Target: a mean nearest-neighbour distance of 3.03 Å ± 0.02 Å for Rb2HfCl6 (Fm-3m). Runs with SevenNet-0 in SevenNet 0.13.0 vary the share of Cl replaced by I until the target is met. Runs are possible only at 0, 33.3, 50, 83.3 and 100 %.

A run at 0 % opens the search with 2.73 Å. The first run uses the setting at one end of the range and gives a value that is too low. Only settings on one side remain, so 33.3 % comes next. It gives 2.86 Å. By a straight line through the two latest runs, the target falls at about 77 %. The closest setting, 83.3 %, yields 3.03 Å. With this result inside the tolerance, the search ends. It takes three runs in all.